## Strain normal to the plane of Ga2InN3 (R3) versus biaxial strain in the (0001) plane: search for a target value

For Ga2InN3 (R3), the biaxial strain in the (0001) plane giving a strain normal to the plane of 1.282 % (within 0.100 %) is determined by PBE calculations in VASP 6.6.1. Only the settings -2.4, -1.2, +1.2 and +2.4 % are accessible to the calculations.

At +1.2 %, the first run yields −0.655 %. The value so far is too low. Since a crystal that is stretched in a plane usually gets thinner across it, the next setting is −1.2 %, which gives 0.662 %. A straight line through the last two runs reaches the target at about −2.3 %. The nearest available setting, −2.4 %, gives 1.325 %. The result meets the target of 1.282 % within tolerance, so the search stops here, after three runs.